Effective hole mass among crystals that contain silicon

The aim is to identify, among 10 crystals that contain silicon, a crystal whose effective hole mass is 0.461 mₑ within 0.050 mₑ. Calculations with PBEsol in GPAW 26.7.0 are performed on one candidate at a time. The table below lists the band gap of every candidate, taken from earlier calculations.

| candidate | structure | band gap (eV) |
|---|---|---|
| SiGe2S6 | C2 | 1.510 |
| Na2Si2Se5 | Cmcm | 2.436 |
| ZrSiO4 | Cmmm | 1.444 |
| Si5PbC6 | Cm | 0.575 |
| Si5Ge2SnC4 | R3 | 0.426 |
| ZnSiCS | R3m | 0.808 |
| Si2SnO6 | C222 | 3.288 |
| ZnSi2GeO6 | R3 | 3.135 |
| TiSiN2O | Cm | 2.080 |
| Na2SrSiS4 | P-42c | 2.091 |

For crystals that contain silicon, the band gap and the effective hole mass have been found to rise together in most cases, which informs the selection of the next candidate.

1. The first calculation concerns ZnSi2GeO6 and yields an effective hole mass of 1.287 mₑ.
2. Because this value is above the target, the next calculation concerns ZrSiO4, whose band gap is smaller, at 1.444 eV. It returns 1.695 mₑ.
3. For ZrSiO4, the result moved away from the target in spite of the rule of thumb. Evidently the band gap is not all that matters, and further candidates are considered. As the result is too high, Si5Ge2SnC4 is chosen next, its band gap of 0.426 eV being smaller. It produces 0.401 mₑ.
4. A linear estimate from the last two results puts the target near a band gap of 0.473 eV. Of the candidates still available, Si5PbC6, at 0.575 eV, is closest, and its calculation yields 0.498 mₑ.

The value lies within the tolerance of the target, and the crystal sought has been identified after four runs.